### Screening of crystals of space group Cm that contain nitrogen for a target value of density

This search concerns 11 crystals of space group Cm that contain nitrogen, of which one with a density within 0.50 g/cm³ of 15.71 g/cm³ is to be found. Each candidate is evaluated separately in GPAW with PBE. The mean atomic mass is known for all candidates, as shown in the table.

| candidate | mean atomic mass (u) |
|---|---|
| YAl3P3N | 35 |
| ZrTi5N4O6 | 30 |
| TaWCN | 98 |
| TiSiN2O | 24 |
| Al2In4Sb3N3 | 77 |
| TaNbCN | 75 |
| Al2GaInN4 | 37 |
| HfSiN2O | 50 |
| ZrSiN2O | 33 |
| TaNbN2 | 75 |
| Ta5WN3 | 126 |

Earlier results for crystals of space group Cm that contain nitrogen show that those with a higher mean atomic mass mostly have a higher density. This is used to guide the choice of candidates.

The search begins with HfSiN2O, giving 5.72 g/cm³. As the last result is too low, Ta5WN3, with a higher mean atomic mass (126 u), was calculated next and gave 15.69 g/cm³. This is within the tolerance of the target, so this crystal is the one sought, and the search was ended after two runs.